The goal is the strain along [110] under uniaxial stress that brings the transverse strain of Ba2ZrTiO6 (P4/mmm) to -0.250 %, with a tolerance of 0.050 %. The runs use PET-MAD-S 1.6 in UPET 0.3.1. Our setup supports runs at -2, -1, +1 and +2 % only.

The search begins at -1 %, with a result of 0.249 %. Because a crystal that is stretched in one direction usually shrinks across it, a result that is too high points to +2 % as the next setting. That run gives -0.451 %.

From a linear estimate on the last two points, the target lies at about +1.1 %. The run at the nearest setting, +1 %, gives -0.230 %. The run at +1 % gives -0.230 %, which meets the target of -0.250 %. The search takes three runs.